Which pressure gives KLiTa2O6 (R32) a mean nearest-neighbour distance of 2.05 Å, within 0.01 Å? To find out, we calculate the mean nearest-neighbour distance with SevenNet-0 in SevenNet at several settings. Only the settings 0, 2, 4 and 8 GPa are open to calculation, and no values in between can be tried.

The search opens with a run at 4 GPa, which gives 2.07 Å.

So far the value is too high. Physics gives a clear hint here: pressure usually brings the atoms closer together. Following that hint, we move to 8 GPa and obtain 2.05 Å.

This meets the tolerance, and no further runs are needed.